**Selection of crystals that contain sulfur by volume per atom**

For 12 crystals that contain sulfur, the volume per atom is calculated successively with LDA in SIESTA 5.4.2 until one is found with a value of 16.3 Å³, within 0.5 Å³.

The table below gives the mean atomic mass, known in advance, for every candidate.

```
candidate   structure  mean atomic mass (u)
MoSnS4           Pmmn                  57.1
Ti2TeSeS2        P3m1                  61.1
TiWSe3S          P3m1                  83.4
In2SeS            R3m                  85.2
ZnCd2SeS2       I-4m2                  72.2
HfSnSe2S2        P3m1                  86.5
Zn2Cd4Te5S         P1                 104.2
Zn3Cd3Te5S         Cm                 100.3
AlSnS2F        P4/mmm                  45.8
MgCdSeS          P3m1                  61.9
TiSO            P-4m2                  32.0
PtSnS4          P-3m1                  73.7
```

The choice of candidates rests on earlier findings for crystals that contain sulfur, according to which their mean atomic masses and volumes per atom mostly increase together.

The first candidate is MgCdSeS, and its volume per atom comes out at 25.0 Å³. As the result is too high, TiSO is chosen next, its mean atomic mass of 32.0 u being lower. It produces 16.4 Å³. Accordingly, this is the crystal sought, and no further candidates need to be examined.